Among 8 crystals of space group Cmc2_1, one with an effective electron mass of 0.65 mₑ, within 0.01 mₑ, is sought. Candidates are calculated one at a time with r2SCAN+rVV10 in VASP. Each candidate's band gap is known from earlier calculations and appears in the following table.

| candidate | band gap (eV) |
|---|---|
| Na2S3 | 1.491 |
| Na2Se3 | 0.807 |
| ScHO2 | 4.963 |
| ScInTe3 | 0.742 |
| Sn4Te3S | 0.625 |
| Na2Se2S | 0.992 |
| Cs2S3 | 1.657 |
| CrH2O2 | 1.144 |

For crystals of space group Cmc2_1, earlier results show that the effective electron mass is mostly larger when the band gap is larger, so the next candidate is chosen with that in mind.

First up is Sn4Te3S, with a result of 0.19 mₑ. That lies below the target. Choosing a larger band gap leads to Cs2S3, at 1.657 eV, which gives 0.65 mₑ. Its result matches the target of 0.65 mₑ within the tolerance, and the search stops after two runs.